There are 13 crystals that contain gallium to choose from. We look for one with a band gap of 0.960 eV, within 0.090 eV. The band gap is calculated with HSE06 in VASP 6.6.1, one candidate at a time. The structures used here come from an earlier relaxation with r2SCAN. Each candidate comes with a known mean atomic mass. Here are the values.

| candidate | mean atomic mass (u) |
|---|---|
| AlGaIn2Sb4 (Pm) | 101.67 |
| AlGa3PN3 (Cm) | 38.64 |
| Sc5GaAs6 (P4/mmm) | 62.00 |
| GaAuTe2 (I-42d) | 130.47 |
| Y6ScGaN8 (R-3m) | 47.51 |
| YV2GaO8 (I-4) | 32.38 |
| Ga3AlAs4 (R3m) | 66.98 |
| AlGaPN (Pmc2_1) | 35.42 |
| Ga4In3Sb7 (R3m) | 105.41 |
| Al3GaRu2 (C2) | 58.80 |
| Sc3GaN4 (C2/c) | 32.58 |
| AlGa3Cd2Se8 (C2) | 78.05 |
| Ga3SbAs2 (I-4m2) | 80.13 |

For crystals that contain gallium, earlier results link two properties. A higher mean atomic mass mostly comes with a smaller band gap. We pick candidates with this in mind.

The first calculation is for AlGaIn2Sb4. It gives 0.520 eV.

We are below the target. Next is Ga3SbAs2, with a lower mean atomic mass of 80.13 u. Its result is 0.904 eV.

This crystal meets the tolerance. The search ends after two runs.